Which of 8 crystals of space group I-4 that contain arsenic has a maximum zone-centre phonon frequency without LO shift of 332 cm⁻¹, within 20 cm⁻¹? The maximum zone-centre phonon frequency without LO shift was calculated with SevenNet-0 in SevenNet, one candidate at a time. The volume per atom of each candidate is known from earlier calculations and listed below.

\begin{tabular}{lr}
\hline
candidate & volume per atom (Å³) \\
\hline
Zn2GeSnAs4 & 24.9 \\
BiAsO4 & 25.0 \\
ZnAgAsO4 & 15.6 \\
Al5As4P & 22.9 \\
AlIn4As5 & 28.3 \\
TaOsAs2O8 & 12.0 \\
Mg2SiSnAs4 & 26.3 \\
In5As4P & 28.8 \\
\hline
\end{tabular}

The choice is guided by earlier results for crystals of space group I-4 that contain arsenic. In these, crystals with a larger volume per atom mostly have a lower maximum zone-centre phonon frequency without LO shift. First in line is In5As4P. Its maximum zone-centre phonon frequency without LO shift is 282 cm⁻¹. That is too low, so a crystal with a smaller volume per atom comes next: AlIn4As5, with a volume per atom of 28.3 Å³. It gives 286 cm⁻¹. Since the value is too low, the next candidate should have a smaller volume per atom. That is BiAsO4, at 25.0 Å³, and it yields 777 cm⁻¹. A straight-line estimate through the last two results lands at a volume per atom of about 28.0 Å³. Since Mg2SiSnAs4, at 26.3 Å³, is closest among the rest, it was run next and gave 330 cm⁻¹. This crystal meets the target of 332 cm⁻¹ and is the one we wanted. The search took four runs.